The aim is a density of states near the Fermi level of 0.809 states/eV per atom for TaWN2 (P-6m2), within 0.020 states/eV per atom, by changing the thickness of a film with (11-20) faces. Each setting was calculated with LDA, using SIESTA 5.4.2. For the crystal structures, a relaxation with another method, PBE, was done first. One thing to be aware of is that the setting cannot be varied freely. Runs are possible at 4.4, 5.8, 7.3 and 8.7 Å and at no other values.

The first run, at 5.8 Å, gives 0.607 states/eV per atom. This is below the target. With only one point it is not clear in which direction to move, so I tried 8.7 Å next, which gives 0.362 states/eV per atom.

That was the wrong direction. On the other side, at 4.4 Å, the value is 0.815 states/eV per atom. Since this is within the tolerance, the search is finished, with three runs in total.